Elastic constant C11 across crystals that contain vanadium: searching for a target value

Out of 13 crystals that contain vanadium, the goal is one with an elastic constant C11 of 284.9 GPa, within 10.0 GPa. Candidates are calculated one after another with PET-OMat-S in UPET 0.3.1.

Previous calculations have already provided the formation energy of all candidates, as shown here:

| candidate | formation energy (eV/atom) |
|---|---|
| VWSi (half-Heusler) | 0.5901 |
| NbVN2 (P6_3/mmc) | −1.0357 |
| Zr2VCN2 (P3m1) | −1.2822 |
| Hf4VN5 (R-3m) | −1.6412 |
| V2Al3As3 (R32) | −0.0367 |
| Zr3V2CN4 (R-3m) | −1.3382 |
| Sc2V2CuPt (P4/mmm) | −0.1285 |
| VCo6Ge6 (P6/mmm) | −0.2044 |
| ScV2IN2 (P-6m2) | −0.7589 |
| ZrVCo6Ge5 (P-6m2) | −0.2973 |
| VFe2N3 (P-3m1) | −0.2067 |
| VSi5C6 (P3m1) | −0.1466 |
| ZrV4N5 (R-3m) | −1.1332 |

A rule of thumb from earlier work on crystals that contain vanadium: where the formation energy is higher, the elastic constant C11 is mostly lower. This guides the choice here.

The first candidate is NbVN2, and its elastic constant C11 comes out at 585.6 GPa.

The result is above the target, so I moved to a crystal with a higher formation energy, namely VWSi (0.5901 eV/atom). That gives 122.5 GPa.

Fitting a straight line to the last two results gives a formation energy of about 0.0200 eV/atom. The remaining candidate closest to that is V2Al3As3 (−0.0367 eV/atom), and it comes out at 127.5 GPa.

Too low. A lower formation energy should help, so ZrVCo6Ge5 is next, with a formation energy of −0.2973 eV/atom, and it gives 285.2 GPa.

So this crystal is the one, found after four runs.